Among 13 crystals that contain selenium, we are looking for one with a band gap of 0.64 eV, within 0.03 eV. We compute the band gap for one crystal after another, using PBEsol+D3(BJ) in GPAW 26.7.0. These calculations use structures that were relaxed with a different method, PBE+D3(BJ). The mean atomic mass is known for each crystal on the list:

```
candidate      structure  mean atomic mass (u)
P2Se3               C2/m                 59.77
GeSnSe4             C2/m                 84.54
In6Te3Se2S            Cm                105.14
GaIn3Se4              Cm                 91.26
Al3Se2S               Cm                 45.16
TeSe                  P2                103.29
Ga4Se3S               Pm                 68.48
Ga4TeSe3            P2/m                 80.43
SnSeS             P2_1/m                 76.58
GaInSe2             P3m1                 85.62
Cu2Sb2Se5          P-3m1                 85.05
AlGa2In3Se4S2         Cm                 74.24
BiSb3Te3Se3           Cm                119.40
```

Earlier results for crystals that contain selenium show that those with a higher mean atomic mass mostly have a smaller band gap, and we use this to guide the choice. First up is Al3Se2S, with a band gap of 1.16 eV. The result exceeds the target, so a higher mean atomic mass is needed. AlGa2In3Se4S2 has 74.24 u and gives 0.64 eV. This is the crystal we were looking for, so the search ends here.